**Control of the shortest interatomic distance of ZnSiP2 (chalcopyrite) by uniaxial strain along z**

The question was at which uniaxial strain along z the shortest interatomic distance of ZnSiP2 (chalcopyrite) comes to 2.261 Å, within 0.001 Å. We answered it with PBE calculations in the unnamed plane-wave code. The calculations are limited to -3, -2.25, -1.5, -0.75 and 0 %.

At 0 %, the first calculation gave 2.272 Å.

So far the result is too high. It is known that stretching a crystal usually moves its atoms apart. The search therefore moves to -1.5 %. There the value is 2.261 Å.

This meets the tolerance. In total, the search required two runs.